For Ge2SeS (single layer), we want the biaxial strain in its plane that gives a minimum direct gap of 0.960 eV within 0.020 eV. Calculations with PBEsol in GPAW 26.7.0 settle this. We can run the calculations at -2, -1, 0, +1 and +2 %, and at no other settings.

We start at 0 % and obtain 1.038 eV.

We are above the target and cannot yet tell which way to move, so we run at +1 %. The result is 1.114 eV.

From the last two runs, a linear estimate places the target at about −1.0 %. At −1 %, the nearest available setting, we obtain 0.959 eV.

That is within the tolerance, which ends the search after three runs.